**A search of crystals that contain germanium by maximum zone-centre phonon frequency without LO shift**

The question is which of 12 crystals that contain germanium has a maximum zone-centre phonon frequency without LO shift of 209 cm⁻¹, within 20 cm⁻¹. I calculated the maximum zone-centre phonon frequency without LO shift for one candidate at a time, with PBEsol in GPAW. Each candidate's mean nearest-neighbour distance is known from earlier calculations, as follows:

| candidate | structure | mean nearest-neighbour distance (Å) |
|---|---|---|
| Si4Ge5Sn | I-4 | 2.43 |
| GeSn2C | P-4m2 | 2.35 |
| Ba3GeS4 | Pm-3m | 3.09 |
| Si4Ge2SnC3 | P3m1 | 2.01 |
| RuMoGe | P-6m2 | 2.55 |
| GeS2 | I-42d | 2.24 |
| Ti3Ta3SiGe2 | P-62m | 2.58 |
| Ta2NbGe6 | C222 | 2.65 |
| Si3GeC4 | Pmm2 | 1.90 |
| SiGe3Sn2 | Cm | 2.49 |
| BeCoNiGe | F-43m | 2.38 |
| Ge2SnSe2S | P3m1 | 2.71 |

Earlier results tell us something about crystals that contain germanium. When the mean nearest-neighbour distance is larger, the maximum zone-centre phonon frequency without LO shift is mostly lower. I relied on that.

Ti3Ta3SiGe2 came first. Its maximum zone-centre phonon frequency without LO shift is 498 cm⁻¹.

The result is above the target. I moved to a crystal with a larger mean nearest-neighbour distance, Ba3GeS4 with 3.09 Å. It comes out at 213 cm⁻¹.

So this is the crystal that meets 209 cm⁻¹.